At which biaxial strain in the (0001) plane does the in-plane stress of TaN (WC type) come to -23.3 GPa, within 2.0 GPa? Calculations with PBEsol, run in VASP, are used to find out. The settings open to calculation are limited to -2.4, -1.2, +1.2 and +2.4 %.

The initial calculation, at +2.4 %, returns 18.1 GPa.

At this stage the result is too high. It is known that more stretching needs more tensile stress, so the search moved to +1.2 %, which gave 9.5 GPa.

The last two runs, joined by a straight line, reach the target at approximately -3.4 %. The next run is therefore at -2.4 %, which gives -21.9 GPa.

The result is within the tolerance, and no further runs are needed.